This search determined the biaxial strain in the (100) plane at which the band gap of W3MoTe4Se4 (Cm) equalled 0.51 eV within 0.01 eV, using PBE+D3(BJ) in VASP 6.6.1. The runs were restricted to the following settings: -0.8, 0, +0.8 and +1.6 %.

At 0 %, the starting point, the result was 0.62 eV. With the result too high and no direction yet known, the next run was placed at -0.8 %. It gave 0.66 eV. A straight line through the last two runs reached the target at about +2.20 %. The nearest available setting, +1.6 %, gave 0.51 eV. This was within the tolerance, and the search ended.

The runs were entered in the following table in the order in which they were performed.

| strain (%) | band gap (eV) |
|---|---|
| 0 | 0.62 |
| -0.8 | 0.66 |
| 1.6 | 0.51 |